## Finding the share of Se replaced by S that gives CdSe (wurtzite) a chosen longitudinal speed of sound

Our task is to find the share of Se replaced by S for which the longitudinal speed of sound of CdSe (wurtzite) comes to 4.02 km/s, allowing a deviation of 0.03 km/s. The calculations are done with PET-OMAD-S in UPET. Keep in mind that the search is limited to the settings 0, 16.7, 50, 83.3 and 100 %, because runs can only be carried out at these.

The first run, at 16.7 %, gives 3.61 km/s. This is too low, and a single run does not tell us which way to go. So we make a second run, at 50 %, which gives 3.80 km/s. The last two runs define a straight line, and it meets the target at about 89 %. Since 83.3 % is the nearest setting we can use, we run there and find 4.01 km/s. This result meets the target within the tolerance, so we stopped the search at this point.